**Pressure and the effective hole mass of W3MoSe8 (Pmm2)**

At which pressure does the effective hole mass of W3MoSe8 (Pmm2) reach 0.81 mₑ, within 0.01 mₑ? Calculations with GLLB-SC in GPAW answer this. These calculations start from structures relaxed beforehand with PBE+D3(BJ). We can compute results at 0, 1.5, 3 and 6 GPa, and at no other setting.

The search begins at 0 GPa, with a result of 0.92 mₑ. The search started from an extreme setting. That run gave a value that was too high. All remaining settings therefore lie on one side. The next choice was 1.5 GPa, which gave 0.81 mₑ. The result lies within the tolerance. No further runs are needed.